This search looks through 13 films with (11-20) faces that contain aluminium for a work function of 3.36 eV, within 0.06 eV. I ran PBE calculations in GPAW 26.7.0 for one candidate after another.

Earlier calculations provide the mean nearest-neighbour distance for all candidates. I list them here.

| candidate | crystal structure | film | mean nearest-neighbour distance (Å) |
|---|---|---|---|
| Al2CS(11-20) | R-3m | 4.8 Å | 2.0440 |
| Al3NiPt(11-20) | P3m1 | 6.2 Å | 2.4718 |
| AlCu(11-20) | WC type | 9.8 Å | 2.5173 |
| Ti2AlCu3(11-20) | – | 8 Å, Al at the surface | 2.4992 |
| TiAl(11-20) | WC type | 7.2 Å | 2.7519 |
| CaYAl4Si4(11-20) | – | 8 Å, Y at the surface | 2.5946 |
| Al4P2S3(11-20) | P-6m2 | 11.3 Å | 2.2945 |
| Al4CuRu(11-20) | R-3m | 8.2 Å | 2.4798 |
| TiNbAlC(11-20) | P-6m2 | 4.6 Å | 2.2384 |
| TiAlCu(11-20) | P3m1 | 5.6 Å | 2.5756 |
| ZnAl(11-20) | R-3m | 7.2 Å | 2.7137 |
| Sc2Al5(11-20) | – | 10 Å, Sc at the surface | 2.7820 |
| AlBAs2(11-20) | R3m | 5.6 Å | 2.1635 |

I guide the choice by a trend seen in earlier results for films with (11-20) faces that contain aluminium: those with a larger mean nearest-neighbour distance mostly have a smaller work function.

My first calculation was for Al4P2S3(11-20). It gave 4.87 eV. The result is above the target. Next came Sc2Al5(11-20), with a larger mean nearest-neighbour distance of 2.7820 Å, which gave 3.39 eV. That matches the target of 3.36 eV within the tolerance, so this is the crystal I was after.